## Screening crystals of space group F-43m for a target value of bulk modulus

The question here is which of 11 crystals of space group F-43m has a bulk modulus of 72 GPa, within 5 GPa. The bulk modulus is calculated with MACE-MPA-0 in MACE, for one candidate at a time.

As a starting point, the following table lists the volume per atom for each candidate, as known from earlier calculations.

| candidate | volume per atom (Å³) |
|---|---|
| GaNi4CuSe8 | 19.2 |
| LiMgPdSn | 17.2 |
| TiAgRhRu | 15.3 |
| CsRbKScH6 | 19.9 |
| CoAg2Sn | 16.9 |
| TiNbCu4 | 13.9 |
| Ga4CdCuO8 | 11.4 |
| TaVCo4 | 12.3 |
| MnGaFePt | 13.8 |
| Fe2PtSi | 12.9 |
| BaSrTiNbO6 | 13.4 |

Earlier results for crystals of space group F-43m show that those with a larger volume per atom mostly have a lower bulk modulus. This guides the choice among the candidates.

The search starts with BaSrTiNbO6, and the result is 162 GPa. The value is above the target, and the next candidate is therefore LiMgPdSn, whose volume per atom of 17.2 Å³ is larger. Its result is 72 GPa. With this value inside the tolerance, the crystal in question has been found.